Which of 13 films that contain mercury has an electron affinity of 5.18 eV, within 0.04 eV? The candidates were calculated one at a time with LAK in VASP to answer this. Before these calculations, all structures were relaxed with r2SCAN. The table below lists the band gap of each candidate, as known from earlier calculations.

| candidate | crystal structure | film | band gap (eV) |
|---|---|---|---|
| ZnHgS2(11-20) | R3m | 7.9 Å | 1.92 |
| ZnHgSe2(11-20) | P3m1 | 8.3 Å | 1.70 |
| HgS(110) | zinc blende | 16.6 Å | 0.68 |
| HgCdTe2(11-20) | P3m1 | 9.2 Å | 1.45 |
| ZnHgTeSe(11-20) | P3m1 | 4.3 Å | 2.25 |
| MgHg2Te3(100) | I-4m2 | 9.2 Å | 1.28 |
| MgHg2S3(11-20) | P3m1 | 6.2 Å | 1.87 |
| HgPbS2(11-20) | R3m | 8.2 Å | 1.83 |
| HgP4(010) | P2_1/c | 15.6 Å | 0.90 |
| CdHgSeS(11-20) | P3m1 | 8.5 Å | 1.67 |
| ZnHgSeS(11-20) | P3m1 | 8.1 Å | 1.91 |
| Hg5TeSe4(100) | I-4m2 | 8.8 Å | 0.77 |
| ZnBeHgTe3(010) | Cm | 8.5 Å | 1.98 |

The choice of candidates was guided by a trend seen earlier for films that contain mercury: where the band gap is larger, the electron affinity is mostly smaller.

1. The search begins with ZnHgS2(11-20), which gives an electron affinity of 4.29 eV.
2. As the result falls short of the target, HgP4(010), with a smaller band gap of 0.90 eV, is calculated next and gives 4.33 eV.
3. Being too low, the result leads to HgS(110), a candidate with a smaller band gap of 0.68 eV. Its calculation gives 5.16 eV.

This is the crystal that was sought, and the search ends here.